At which share of Zn replaced by Mg does the lattice parameter b of ZnAlSbTe (R3m) come to 4.3972 Å, within 0.0040 Å? We answer this with calculations using PBEsol in VASP 6.6.1. We restrict the calculations to the settings 0, 33.3, 66.7 and 100 %, since the setup admits no others.

We begin with a run at 0 %. It gives 4.3301 Å. The value from the first run is too low. That run used an extreme setting, so the search moves to the one side left open and tries 66.7 %. The result is 4.3996 Å. That meets the tolerance, so no further run is needed.